# Minimum direct gap of HfSi2GeO8 (Pmmm) as a function of pressure

The question addressed here is at which pressure the minimum direct gap of HfSi2GeO8 (Pmmm) comes to 3.78 eV within 0.01 eV. Calculations with HSE06@PBE in GPAW provide the answer. The calculations start from structures that had already been relaxed with r2SCAN. Runs can be carried out at 0, 5, 10 and 20 GPa, and at no other setting.

The first run, at 5 GPa, gives 3.73 eV. This value is too low, and a single run does not show which direction to take, so a second run is made at 20 GPa. It gives 3.90 eV. By a linear estimate through the last two points, the target lies at about 9.4 GPa. The next run therefore uses 10 GPa and gives 3.79 eV. This satisfies the tolerance, which concludes the search.